**Pressure and the volume per atom of Hg3Sb (Pmmm)**

At which pressure does the volume per atom of Hg3Sb (Pmmm) reach 21.78 Å³, within 0.10 Å³? Calculations with PBEsol in Quantum ESPRESSO answer this question. Calculations can only be run at 0, 2, 4 and 8 GPa.

The search begins at 0 GPa, which gives 24.43 Å³.

So far the value is too high. Since pressure lowers the volume per atom, the next setting lies on the side that corrects this, and 4 GPa gives 22.86 Å³.

According to a straight line through the last two runs, about 6.8 GPa should meet the target. The run at 8 GPa, the closest setting, gives 21.78 Å³.

The target of 21.78 Å³ is met within the tolerance, and no further runs are needed.